For YAs (rock salt), we search for the share of As replaced by P that brings the Grüneisen parameter to 1.52, accepting any result within 0.01. All runs use PBEsol in VASP 6.6.1. Runs are available at 0, 25, 50, 75 and 100 % and at no other settings.

Starting at 25 %, we get a result of 1.47. The result is too low, but a single run says nothing about which way to go. A second run at 75 % gives 1.44.

The last step went the wrong way, so the next run is at 0 %, on the other side. It gives 1.51. That is within the tolerance, and the search stops here, after three runs in total.

Below is a summary of all runs described in this section, in the order in which they were carried out.

| share replaced (%) | Grüneisen parameter at 300 K |
|---|---|
| 25 | 1.47 |
| 75 | 1.44 |
| 0 | 1.51 |